MgHg3SeS3 (Pm): which biaxial strain in the (001) plane gives a volume per atom of 26.79 Å³, to within 0.05 Å³? Calculations with SevenNet-0 in SevenNet 0.13.0 should answer this. Possible settings for the runs: -2, -1, 0, +1 and +2 % only.

Starting at 0 % gives 27.00 Å³. -2 % next, because the value is too high and stretching a crystal usually gives it more volume. Result: 26.53 Å³. Drawing a straight line through the last two points puts the target near -0.9 %. The closest setting on offer is -1 %. Result: 26.77 Å³. Inside the tolerance, so search finished. Total: three runs.

Each of the runs above appears in the following table, in chronological order.

```
strain (%)  volume per atom (Å³)
0                          27.00
-2                         26.53
-1                         26.77
```